The question for this entry: which of 13 films that contain oxygen has an ionisation energy of 7.47 eV, within 0.20 eV? We calculate the ionisation energy with HSE06@PBE in GPAW, one candidate at a time. The crystal structures were relaxed beforehand with LDA, not with the method used for these values.

Before starting, it helps to have the band gap of each candidate at hand. These values come from earlier calculations:

```json
[
  {"candidate": "Li3AlGa2O6(100)", "crystal structure": "C2/m", "film": "4.3 Å", "band gap (eV)": 3.923},
  {"candidate": "CsKO(110)", "crystal structure": "half-Heusler", "film": "11.7 Å", "band gap (eV)": 2.320},
  {"candidate": "SiGeN2O(010)", "crystal structure": "Cc", "film": "8.4 Å", "band gap (eV)": 3.781},
  {"candidate": "MgSnO3(0001)", "crystal structure": "R-3", "film": "18.6 Å", "band gap (eV)": 4.740},
  {"candidate": "HfO2(010)", "crystal structure": "P2_1/c", "film": "10.3 Å", "band gap (eV)": 3.228},
  {"candidate": "Li2ZrMoO6(11-20)", "crystal structure": "R-3", "film": "5.1 Å", "band gap (eV)": 5.328},
  {"candidate": "CdO(110)", "crystal structure": "–", "film": "14 Å, Cd at the surface", "band gap (eV)": 1.018},
  {"candidate": "LiGaO2(11-20)", "crystal structure": "R-3m", "film": "5.8 Å", "band gap (eV)": 4.274},
  {"candidate": "In2O3(0001)", "crystal structure": "R-3c", "film": "4.8 Å", "band gap (eV)": 2.748},
  {"candidate": "LaYO3(010)", "crystal structure": "P2_1/m", "film": "3.7 Å", "band gap (eV)": 4.539},
  {"candidate": "YBiTeO2(100)", "crystal structure": "I4mm", "film": "7.8 Å", "band gap (eV)": 1.955},
  {"candidate": "CaO(110)", "crystal structure": "rock salt", "film": "13.3 Å", "band gap (eV)": 3.654},
  {"candidate": "TaAlO4(100)", "crystal structure": "I-4m2", "film": "7.6 Å", "band gap (eV)": 5.051}
]
```

Earlier results tell us that for films that contain oxygen, the ionisation energy is mostly higher when the band gap is larger. That guides the choice here.

For In2O3(0001), the first candidate, the ionisation energy is 6.65 eV.

Below target, so we go to HfO2(010), whose band gap is larger at 3.228 eV. Result: 4.74 eV.

This goes against our rule of thumb: HfO2(010) took us away from the target. So the band gap is only a rough guide, and the search goes on. To bring the value up we choose a larger band gap: Li2ZrMoO6(11-20) has 5.328 eV and gives 8.15 eV.

Fitting a straight line to the last two results gives an estimated band gap of 4.909 eV. TaAlO4(100), at 5.051 eV, is the best match left. It yields 8.16 eV.

The result for TaAlO4(100) moved away from the target, against the rule of thumb, so the band gap is not all that counts. We carry on with the search. To bring the value down we choose a smaller band gap: LaYO3(010) has 4.539 eV and gives 5.73 eV.

A straight line through the last two results puts the target at a band gap of about 4.906 eV. Of the candidates left, MgSnO3(0001) comes nearest (4.740 eV), and it gives 7.28 eV.

That is within the tolerance, so this is the crystal we were looking for.